The aim is to determine at which biaxial strain in the (001) plane the in-plane stress of Mn3AgN (P-4m2) reaches −6.45 GPa, within 0.60 GPa. This is addressed with calculations at the PBEsol level in VASP. Calculations are available only at -2, -1, +1 and +2 %.

At +1 %, the starting point, the calculation gives 2.72 GPa. More stretching needs more tensile stress, as is known. As the value so far is too high, the search continues with −1 %, which produces −3.09 GPa. A straight line through the last two runs reaches the target at about −2.2 %. The nearest available setting lies at −2 %, where the result is −6.55 GPa. The value is thus close enough to the target of −6.45 GPa, and the search concludes.